For Ta3SnS6 (P6_3/mcm), the question is which biaxial strain in the (11-20) plane brings the volume per atom to 20.9 Å³ within 0.1 Å³. Calculations with PBEsol in VASP were used to find out. Because the available runs cover just -2, -1, 0, +1 and +2 %, the question can only be answered to the resolution of these settings.

Starting at 0 % gives a value of 20.6 Å³.

It is known that stretching a crystal usually gives it more volume. As the result up to this point was too low, this pointed towards +2 %, which gave 21.3 Å³.

The last two runs, joined by a straight line, point to about +0.9 %. At +1 %, the closest setting to that, the value is 20.9 Å³.

This is within the tolerance, so the search ended here.